The task is to find the biaxial strain in the (10-10) plane at which GaInAs2 (P3m1) has a mean nearest-neighbour distance of 2.5303 Å, to within 0.0010 Å. The calculations use GFN1-xTB in tblite 0.8.0. Only the following settings are available for runs: 0, +0.8, +1.6 and +2.4 %.

The first run, at 0 %, gives 2.5233 Å.

The value so far is too low. Since stretching a crystal usually moves its atoms apart, the next setting should be +1.6 %. The run at +1.6 % gives 2.5368 Å.

Drawing a straight line through the last two results, we expect the target near +0.83 %. We run at +0.8 %, the closest setting available, and obtain 2.5306 Å.

This result is close enough to the target of 2.5303 Å, and we stop here after three runs.